# Adjusting share of Zr replaced by V to reach a target heat capacity at 300 K in ZrB2 (P6/mmm)

At which share of Zr replaced by V does ZrB2 (P6/mmm) have a heat capacity at 300 K of 15.87 J/(K·mol of atoms), to within 0.09 J/(K·mol of atoms)? Calculations with PET-OMAD-S in UPET are used to answer this. Runs are possible only at the following settings: 0, 33.3, 66.7 and 100 %.

The search begins at 0 %, which gives 16.75 J/(K·mol of atoms). Starting from an end setting gave a result that is too high. The search therefore proceeds in the one direction left open, to 33.3 %, where the result is 16.13 J/(K·mol of atoms). Going further in the same direction, the run at 100 % gives 15.18 J/(K·mol of atoms). Following a linear estimate from the last two results, the target lies near 52 %, so the next run is at 66.7 %. It gives 15.69 J/(K·mol of atoms). Neither 33.3 % nor 66.7 % is close enough, although these neighbouring settings give results on either side of 15.87 J/(K·mol of atoms). Of the two, 66.7 % is closer, at 15.69 J/(K·mol of atoms). A linear estimate between them reaches the target at roughly 53 %.

In the table that follows, each run described so far is listed in the order in which it was made.

```
share replaced (%)  isobaric heat capacity at 300 K (J/(K·mol of atoms))
0                                                                  16.75
33.3                                                               16.13
100                                                                15.18
66.7                                                               15.69
```